Task: find the biaxial strain in the (001) plane at which the maximum atomic spin moment of TaMnAlRu (F-43m) reaches 0.66 μB, within 0.01 μB. Calculations with LDA in FLEUR MaX-R8.1 answer this. Runs are possible only at -1.5, -1, -0.5 and 0 %.

A first calculation at −0.5 % returns 0.63 μB. The value falls short of the target. To find the direction, a second run is made at −1.5 %. Result: 0.57 μB.

By a linear estimate, the target lies near 0.00 %. The next run uses the nearest setting, 0 %, and returns 0.66 μB. This lies within the tolerance. Done in three runs.